**The ionisation energy of WMoTe4 (single layer) as a function of biaxial strain in its plane, with a search for a target value**

The question is which biaxial strain in its plane brings the ionisation energy of WMoTe4 (single layer) to 4.995 eV within 0.004 eV. I calculate this with optB86b-vdW in VASP. Runs were possible only at 0, +0.5, +1 and +2 %, so the answer is limited to these settings.

At 0 %, the first result is 4.955 eV.

The first run uses the setting at one end of the range and gives a value that is too low. Only settings on one side remain, so +1 % comes next. It gives 4.997 eV.

That is close enough to the target of 4.995 eV, and the search ends here.